The lattice parameter a of YS (rock salt) is to reach 5.523 Å, within 0.002 Å, by choice of the pressure. Runs use PET-OMat-S in UPET. The available settings are limited to 0, 0.5, 1 and 2 GPa.

A first run at 0 GPa yields 5.527 Å. So far the result is too high, and because pressure usually shortens the lattice parameters, the search moves to 1 GPa: 5.507 Å.

Between 0 GPa and 1 GPa the target is crossed. The run at 0.5 GPa gives 5.517 Å. No available setting gives 5.523 Å within the tolerance. It falls between the results for 0 GPa and 0.5 GPa, and the closer of these is 0 GPa, with 5.527 Å. Linear interpolation suggests about 0.20 GPa.